Calculations at the PET-MAD-S 1.6 level in UPET were used to locate the biaxial strain in the (0001) plane at which AuPd (R-3m) attains an in-plane stress of -1.0 GPa, to within 0.2 GPa. Runs can be carried out only at -1, -0.5, +0.5 and +1 %, with no intermediate settings.

At +1 %, the initial run returns 1.7 GPa. It is known that more stretching needs more tensile stress. As the value reached so far is too high, the search moves to the side this points to, where -0.5 % gives -0.9 GPa. Since this is within the tolerance, the search is complete after two runs.